The question: at which biaxial strain in the (001) plane does the volume per atom of MgZnS2 (P-4m2) reach 21.147 Å³, within 0.020 Å³? Calculations with HSE06 in VASP answer it. Runs are available only at -0.75, 0, +0.75 and +1.5 %.

The starting point is +1.5 %. There the value is 21.481 Å³. At this point the value is too high. A known fact helps here: stretching a crystal usually gives it more volume. It points the search toward +0.75 %. The value for +0.75 % is 21.383 Å³.

A linear estimate from the last two runs points to about -1.06 %. The closest setting we can use is -0.75 %. The result there is 21.145 Å³. The target was 21.147 Å³. This result lies within the tolerance, so we stop after three runs.